The aim is to find the pressure at which the mean nearest-neighbour distance of Ge2Sn2TeSe3 (P4/mmm) reaches 2.932 Å, within 0.003 Å. This is determined with r2SCAN calculations in VASP. Runs are available at 0, 0.5, 1 and 2 GPa and at no intermediate or further settings.

A first run at 0 GPa results in 2.956 Å. It is known that pressure usually brings the atoms closer together. With the current value too high, this points to 1 GPa as the next setting. The run gave 2.939 Å. The direction was right, but a larger step is needed. At 2 GPa, the result is 2.923 Å. The target of 2.932 Å lies between the results for 1 GPa and 2 GPa, which are neighbouring settings, but neither result is within the tolerance. The closest is 1 GPa, with 2.939 Å. A straight line between the two results reaches the target at about 1.44 GPa.